We want the share of Ta replaced by Fe at which Ta (bcc) has a volume per atom of 10.88 Å³, within 0.30 Å³. To find it, runs are made with PBEsol in VASP. A run may be requested at 0, 25, 50, 75 and 100 %, but not at any other setting.

The search starts at 0 %. The result there is 17.65 Å³.

With the first setting already at the limit of the range and its result too high, every remaining candidate lies on one side. Next in line is 25 %, with a result of 15.60 Å³.

A linear estimate from the last two runs puts the target at roughly 83 %. We therefore run at 75 %, the closest available setting, and obtain 12.30 Å³.

A straight line through the last two runs reaches the target at about 97 %. The nearest available setting is 100 %, which gives 10.84 Å³.

Since this is close enough to 10.88 Å³, the search ends at this point.